Which of 9 crystals of space group R-3m has a Fermi velocity of 4.2 ×10⁵ m/s, within 0.3 ×10⁵ m/s? We calculate the Fermi velocity one candidate at a time with SCAN in VASP.

The mean nearest-neighbour distance of each candidate is known from earlier calculations and is listed in the following table.

```
candidate,mean nearest-neighbour distance (Å)
InPb,3.433
TlPb,3.475
InBi,3.448
Sc2TeSe,2.770
NiIr,2.542
GaPb,3.194
SiSn,2.549
Sc2GeSe,2.724
RhIr,2.669
```

Previous results for crystals of space group R-3m suggest that their Fermi velocity mostly rises with the mean nearest-neighbour distance, being higher where the mean nearest-neighbour distance is larger. This relation guided which candidates were tried. The first calculation, for SiSn, yields 4.6 ×10⁵ m/s. The value exceeds the target, so the next candidate has a smaller mean nearest-neighbour distance. This is NiIr, with 2.542 Å, and it gives 4.3 ×10⁵ m/s. This crystal therefore meets the target of 4.2 ×10⁵ m/s, which completes the search after two runs.